Tuning the maximum zone-centre vibration frequency of InAs (zinc blende) by share of In replaced by Al

This search concerned the share of In replaced by Al needed for InAs (zinc blende) to reach a maximum zone-centre vibration frequency of 370.99 cm⁻¹, within 8.00 cm⁻¹. The maximum zone-centre vibration frequency was calculated with PET-OMAD-S, using UPET. Only the settings 0, 25, 50, 75 and 100 % were available for the runs.

At 0 %, the first run gave 208.95 cm⁻¹.

At the outermost setting the value was too low. This left the settings on one side only, and of these 50 % was taken next. It gave 339.41 cm⁻¹.

The change had been in the right direction but too small, so 75 % was tried next and gave 350.94 cm⁻¹.

That step moved towards the target without reaching it, and a run further on, at 100 %, gave 373.69 cm⁻¹.

That value was close enough to 370.99 cm⁻¹, and no further runs were made. In total the search took four runs.